Task: find which of 8 crystals of space group Fdd2 has a band gap of 1.05 eV, within 0.08 eV. The band gap is calculated for one candidate at a time, with PBEsol in VASP.

Earlier calculations give the mean nearest-neighbour distance of each candidate:

| candidate | mean nearest-neighbour distance (Å) |
|---|---|
| Sb2Se5 | 2.467 |
| As2O3 | 1.799 |
| La2AlPd2 | 2.768 |
| P2Se5 | 2.168 |
| TiWSn4 | 2.810 |
| V2Te2O9 | 1.786 |
| TaNb2P3 | 2.515 |
| Ca2AlPd2 | 2.707 |

In earlier results for crystals of space group Fdd2, mean nearest-neighbour distance and band gap mostly move in opposite directions. A larger mean nearest-neighbour distance points to a smaller band gap. The next candidate is picked on that basis.

Ca2AlPd2 is calculated first and gives 0.00 eV. Too low, so we look for a smaller mean nearest-neighbour distance. Sb2Se5 has 2.467 Å. It gives 1.00 eV. This crystal fits the target 1.05 eV. The search ends here, after two runs.